The density of Sc4GeTe7 (P-3m1) as a function of biaxial strain in the (0001) plane, with a search for a target value

I look for the biaxial strain in the (0001) plane at which the density of Sc4GeTe7 (P-3m1) comes to 5.557 g/cm³, within 0.010 g/cm³, using rev-vdW-DF2 in Quantum ESPRESSO. I can give results for -1.6, -0.8, 0, +0.8 and +1.6 % only, since these are the settings at which runs are possible.

My first run is at 0 % and yields 5.432 g/cm³.

So far the result is too low, and stretching a crystal usually lowers its density. I therefore tried -0.8 % next and got 5.493 g/cm³.

A linear estimate from the last two runs puts the target near -1.64 %, so I run at -1.6 %, the closest available setting. It gives 5.553 g/cm³.

This falls within the tolerance, so I ended the search.